In this part I wanted to find out at which strain along [110] under uniaxial stress the minimum direct gap of Cu2HgI4 (I-42m) reaches 0.305 eV, within 0.004 eV. To answer this I ran calculations with LDA in GPAW. The atomic positions and cell shapes come from a relaxation that I had done before with PBE. The settings available to me were -2.4, -1.2, 0, +1.2 and +2.4 %, and no others.

The first calculation was at 0 %, and the result was 0.281 eV. Since the result was too low and a single run did not show the direction, I ran a second calculation at −1.2 %, which gave 0.248 eV. A straight line through the last two runs reaches the target at about +0.9 %. The nearest setting I could use was +1.2 %, and it gave 0.291 eV. I drew a straight line through my last two results, which crosses the target near +2.0 %. The nearest setting available was +2.4 %, giving 0.303 eV. That is close enough to the target of 0.305 eV, and the search ended after four runs.